Screening of chlorine-doped crystals for a given substitution energy

We screen 9 chlorine-doped crystals for a substitution energy of 0.85 eV, with a tolerance of 0.08 eV. Each calculation uses PBE in the unnamed plane-wave code and treats a single candidate.

The following table lists the distance to the site's neighbours of every candidate from earlier calculations.

| candidate | crystal structure | defect | mean distance to neighbours (Å) |
|---|---|---|---|
| Cu3Se2S | Cmcm | Cl-doped, cell of 36 atoms | 2.55 |
| GaCuSeS | Cc | Cl-doped, +0.75% biaxial strain in the (001) plane, cell of 32 atoms | 2.70 |
| MnZn2Te3 | Imm2 | Cl-doped, cell of 36 atoms | 2.88 |
| TiV3O8 | Cmmm | Cl-doped, cell of 24 atoms | 2.41 |
| Zr6CN3 | R3 | Cl-doped, cell of 40 atoms | 2.49 |
| HfTiSbP | P6_3mc | Cl-doped, cell of 32 atoms | 2.62 |
| Ti3O | P-31c | Cl-doped, cell of 48 atoms | 2.31 |
| In2CO | P3m1 | Cl-doped, cell of 36 atoms | 2.72 |
| MgZnCd2S2O2 | Amm2 | Cl-doped, cell of 32 atoms | 2.45 |

The choice of candidates follows a trend in earlier results for chlorine-doped crystals. There, a larger distance to the site's neighbours mostly comes with a lower substitution energy. Our first candidate, Cl-doped TiV3O8, yields 2.27 eV. Since the value is above the target, we try Cl-doped HfTiSbP, with a larger distance to the site's neighbours of 2.62 Å. This gives 2.03 eV. This exceeds the target. The next candidate has a larger distance to the site's neighbours. We choose Cl-doped In2CO, with 2.72 Å, which yields 1.97 eV. The result is too high. We therefore pick a crystal with a larger distance to the site's neighbours: Cl-doped MnZn2Te3, at 2.88 Å. It gives 0.18 eV. A total of four runs did not yield the wanted crystal. The search rule, together with these results, points to a distance to the site's neighbours between 2.72 Å and 2.88 Å. None of the untried candidates has a distance to the site's neighbours within these bounds. The result closest to the target was that of Cl-doped MnZn2Te3, at 0.18 eV.